# Adjustment of the in-plane stress of Zr2Nb3C2N3 (R3m) by variation of the biaxial strain in the (11-20) plane

The question is at which biaxial strain in the (11-20) plane the in-plane stress of Zr2Nb3C2N3 (R3m) reaches -12.3 GPa, within 1.0 GPa. It is answered by PBEsol calculations in VASP. No settings other than -2, -1, +1 and +2 % are accessible for the runs.

At -1 %, a value of -6.1 GPa is found in the first run. Because more stretching needs more tensile stress, a value that is too high indicates on which side the next setting should lie. The setting -2 % was taken and yielded -12.7 GPa.

The target of -12.3 GPa is reached within the tolerance. No further settings were tried. By interpolation between runs, the exact value of -12.3 GPa corresponds to about -1.94 %.